For Sr2TlAsI2 (P-6m2), the density should reach 4.970 g/cm³, within 0.010 g/cm³. The biaxial strain in the (0001) plane needed is found with PBE in CP2K 2026.2. The choice is limited to 0, +0.75, +1.5 and +2.25 %, since runs are possible only there.

The first run, at 0 %, gives 5.002 g/cm³. The value so far is too high. Since stretching a crystal usually lowers its density, the next setting is +0.75 %, which gives 4.946 g/cm³. No setting meets the target of 4.970 g/cm³. It lies between the results for 0 % and +0.75 %, and the closer of these is +0.75 % with 4.946 g/cm³. Linear interpolation places the target near +0.43 %.